# Finding the biaxial strain in the (0001) plane that gives GaIn3Se3S (P3m1) the wanted in-plane stress

The task is to find out at which biaxial strain in the (0001) plane the in-plane stress of GaIn3Se3S (P3m1) equals -1.153 GPa, within 0.200 GPa, using calculations with PBE+D3(BJ) in VASP. One practical point before we go on: calculations can be done only at -2.4, -1.2, +1.2 and +2.4 %.

For a start, we try -2.4 %, which gives -2.270 GPa.

Our result is too low, so we need to move the setting. We know that more stretching needs more tensile stress. That points us to +1.2 %, which gives 0.976 GPa.

Following a straight line through the last two runs, the target should be at about -1.2 %. So we try -1.2 %, the nearest available setting, and get -1.078 GPa.

This result is within the tolerance, and we are done after three runs.